This section finds the share of N replaced by C that gives TiN (rock salt) a shear modulus of 118.8 GPa, within 2.0 GPa. All runs used GFN1-xTB as implemented in tblite. Only 0, 25, 50, 75 and 100 % are available as settings for the runs.

The run at 50 % gives 129.1 GPa. Too high. The next run, at 100 %, shows which way to go: it gives 140.6 GPa. The linear estimate is 5 %. The nearest setting we can use is 0 %. It gives 103.7 GPa. Between 0 % and 50 % the result crosses the target, so the next setting is 25 %. It gives 118.4 GPa. This meets the target within the tolerance. The search required four runs.